**Step by step: reaching a chosen lattice parameter a in Ge11Sn5 (Pm) by changing the share of Sn replaced by Si**

Using r2SCAN in VASP, we calculate the lattice parameter a of Ge11Sn5 (Pm) at several settings of the share of Sn replaced by Si, looking for the one that gives 6.9291 Å within 0.0200 Å. Runs are available at 0, 40, 60, 80 and 100 % and at no other settings.

A first calculation at 0 % yields 7.2985 Å. The value from the first run, made at the end of the range, is too high. The remaining settings all lie on one side, so 60 % comes next. It yields 7.0288 Å. The straight line through our last two points crosses the target near 82 %. Running at 80 %, the closest setting, gives 6.9171 Å. We are now close enough to the target of 6.9291 Å, and the search is complete after three runs.